The search covers 12 crystals of space group C2/c that contain nickel, looking for a volume per atom of 26.46 Å³ give or take 0.40 Å³. Each candidate is calculated in turn, with PBE in VASP.

Known in advance for every candidate is its mean atomic mass, given here.

```
candidate   mean atomic mass (u)
Ca2ZnNi2                      53
SrHo2Ni2P4                    73
ErNi2B2                       61
NiP2                          40
TbNi2B2                       60
SmNi2B2                       58
Ba2CdNi2                     101
Co2Ni2B3                      38
CaNi8Si3                      49
Li3Ni2SbO6                    30
Ni5SiAs3                      61
YNi2B2                        46
```

Earlier results suggest a rule for crystals of space group C2/c that contain nickel. Those with a higher mean atomic mass mostly show a larger volume per atom, and the next candidate is picked accordingly.

1. The first candidate is YNi2B2, with a volume per atom of 12.12 Å³.
2. The result falls short. Choosing a higher mean atomic mass leads to Ba2CdNi2 (101 u), which gives 26.33 Å³.

This crystal is the one sought. The search is complete after two runs.